Searching crystals of space group I-4 that contain oxygen for a target band gap

This search looks among 9 crystals of space group I-4 that contain oxygen for one whose band gap equals 6.6 eV, within 0.2 eV. Candidates are calculated one after the other with HSEsol in VASP 6.6.1. The crystal structures used here were relaxed beforehand with r2SCAN.

The mean atomic mass of each candidate is already known and is listed below.

| candidate | mean atomic mass (u) |
|---|---|
| LiPbBO4 | 41 |
| YV2AlO8 | 29 |
| YScV2O8 | 30 |
| LuYV2O8 | 41 |
| LiGeBO4 | 22 |
| YV2InO8 | 36 |
| LiSiBO4 | 16 |
| YV2GaO8 | 32 |
| ZrHfNbVO8 | 45 |

For crystals of space group I-4 that contain oxygen, earlier results indicate that the band gap is mostly smaller where the mean atomic mass is higher. The search uses this to decide which candidate to try.

1. The first crystal to be calculated is YV2AlO8, and the result is 3.5 eV.
2. Because the value is too low, the search turns to LiSiBO4, which has a lower mean atomic mass (16 u). The calculation gives 8.5 eV.
3. From the last two points, a straight line predicts a mean atomic mass of roughly 21 u. The nearest remaining crystal is LiGeBO4, with 22 u. It yields 6.7 eV.

The search is complete after three runs, because this crystal matches the target within the tolerance.